This section shows how the pressure needed for a volume per atom of 12.4 Å³ in Ni3Cu3Sn2 (R-3m) can be found by calculation. We accept a deviation of 0.1 Å³ and use PBE in VASP. The available settings are limited to 0, 5, 10 and 20 GPa, and the answer must be sought among these.

To begin with, we try 0 GPa, and the result is 13.8 Å³. The value so far is too high. We know that pressure lowers the volume per atom, so the next setting to try is 10 GPa. It gives 12.9 Å³. A straight line through the last two results reaches the target at about 15.6 GPa. The nearest available setting is 20 GPa, which gives 12.3 Å³. The value agrees with the target of 12.4 Å³ within the tolerance, which concludes the search after three runs.